The aim is to find, among 11 crystals of three elements, one with a mean nearest-neighbour distance of 2.7696 Å, within 0.0200 Å. We calculate the mean nearest-neighbour distance for one candidate at a time with PBE in GPAW.

For each candidate, the mean atomic mass is already available:

```
candidate,mean atomic mass (u)
GaAlSb2 (P3m1),85.06
NaBiTe2 (P4/mmm),121.79
AgAuSn2 (P-3m1),135.56
HfTi3Si4 (Pmc2_1),54.30
AlInNi2 (P4/mmm),64.80
LiNbO3 (P4mm),29.57
CsRbBr8 (Pc),85.76
VRuSi (half-Heusler),60.03
Al2BiAs (P3m1),84.47
RbSnF3 (cubic perovskite),52.23
Mo4SeS7 (R3m),57.27
```

The choice is guided by earlier results for crystals of three elements, where the mean nearest-neighbour distance is mostly larger when the mean atomic mass is higher.

The first candidate is LiNbO3, with a mean nearest-neighbour distance of 1.9209 Å. That is too low, so next comes a crystal with a higher mean atomic mass: NaBiTe2, at 121.79 u. It gives 3.1179 Å. A straight line through the last two results puts the target at a mean atomic mass of about 94.96 u. Of the crystals left, CsRbBr8 comes nearest (85.76 u) and gives 2.7612 Å. That fits, so the search stops with this crystal.